# Finding the share of In replaced by Mg at which In3Sn (Cmmm) reaches a target maximum zone-centre vibration frequency

To answer at which share of In replaced by Mg the maximum zone-centre vibration frequency of In3Sn (Cmmm) reaches 203 cm⁻¹ within 7 cm⁻¹, runs with PBE in VASP 6.6.1 are carried out. Only the settings 0, 33.3, 66.7 and 100 % were available for the runs.

At 33.3 %, the first run yields 161 cm⁻¹. One run does not reveal in which direction a higher value lies, so a second run is made at 0 %. The result is 107 cm⁻¹. The last two runs, joined by a straight line, place the target at about 59 %. At 66.7 %, the nearest setting to that, the result is 199 cm⁻¹. Since this result is close enough to the target of 203 cm⁻¹, the search ends.